Calculations in VASP with revTPSS give the band gap of one candidate at a time. The search covers 12 crystals that contain silicon. The target is 0.723 eV, within 0.100 eV.

We start from earlier calculations. They give the following formation energy for the candidates.

| candidate | structure | formation energy (eV/atom) |
|---|---|---|
| Mg4HfSi2SnN8 | P1 | -1.04 |
| Ti2PdPtSiGe | Pmm2 | -0.74 |
| Hf2SiSnO8 | I-4m2 | -2.75 |
| Ni2Si | P6_3/mmc | -0.60 |
| ZrHfTi2Si4Ge4 | C222 | -0.63 |
| Ti2PdPtSiGe | P-4m2 | -0.74 |
| Mg4ZrSi2SnN8 | P1 | -1.02 |
| SiGe4Sn5 | Cm | 0.06 |
| Si3CO8 | C2/m | -1.82 |
| Si2GeC | Pmn2_1 | 0.11 |
| HfPtSi | half-Heusler | -0.97 |
| TaV4Si3 | I4/mcm | -0.58 |

A rule from earlier results applies to crystals that contain silicon. Those with a higher formation energy mostly have a smaller band gap. So the formation energy guides the choice.

1. The first candidate is ZrHfTi2Si4Ge4. Its band gap comes out at 0.000 eV.
2. That is too low. So a crystal with a lower formation energy comes next: Mg4HfSi2SnN8, whose formation energy is -1.04 eV/atom. It gives 2.546 eV.
3. The value is above the target. Next is Ti2PdPtSiGe (Pmm2), with a higher formation energy of -0.74 eV/atom. It gives 0.774 eV.

Close enough. This is the crystal with a result near 0.723 eV, and no more candidates are needed.